### The pressure at which YB2 (P6/mmm) reaches the wanted elastic constant C13

The question was at which pressure the elastic constant C13 of YB2 (P6/mmm) reaches 108.27 GPa, to within 2.00 GPa. I've tried to answer it with PET-OMAD-S calculations in UPET 0.3.1. I should mention that I'm limited to 0, 4, 8 and 12 GPa, and runs at any other setting aren't possible.

I started at 0 GPa, which gave 78.29 GPa. The opening run took the setting at one limit of the range and fell short. Every remaining candidate therefore lay on one side, and 4 GPa came next, giving 84.78 GPa. The last step helped but fell short, so the next run went further, to 8 GPa. The result was 89.68 GPa. The change was in the right direction, only too small. The next run, further on at 12 GPa, gave 108.72 GPa. That falls within the tolerance, so no further runs were needed.

The table below gathers all of those runs, in the order they were made.

| pressure (GPa) | C13 (GPa) |
|---|---|
| 0 | 78.29 |
| 4 | 84.78 |
| 8 | 89.68 |
| 12 | 108.72 |